Setting the minimum direct gap of ZnBe10CdO12 (P1) by adjusting the biaxial strain in the (010) plane

Here I determine the biaxial strain in the (010) plane at which ZnBe10CdO12 (P1) reaches a minimum direct gap of 2.94 eV, within 0.01 eV, by calculation with PBE in GPAW 26.7.0. For the calculations, I am limited to 0, +1, +2 and +3 %.

At 0 % I obtain 3.21 eV.
Starting from the extreme setting gave a value that is too high, so I move inward to +2 %. The result is 3.03 eV.
From the last two points, a straight line gives roughly +3.0 %. The closest setting I can use is +3 %, and it gives 2.93 eV.
With this I have met the target of 2.94 eV after three runs.